This search looks for the thickness of a film with (010) faces that gives Si2C (C2/m) a surface energy of 1.408 J/m², with a tolerance of 0.008 J/m². All runs use PBE in Quantum ESPRESSO 7.5. The available settings are limited to 4.8, 6.5, 8.1 and 9.7 Å.

The first run, at 9.7 Å, gives 1.293 J/m².

An end-of-range setting was used first. Its value was too low, and only one direction was left open. The next run, at 8.1 Å, gave 1.369 J/m².

Since the target was not yet reached, the search goes further to 6.5 Å, which gives 1.405 J/m².

This lies within the tolerance of the target, so the search ends.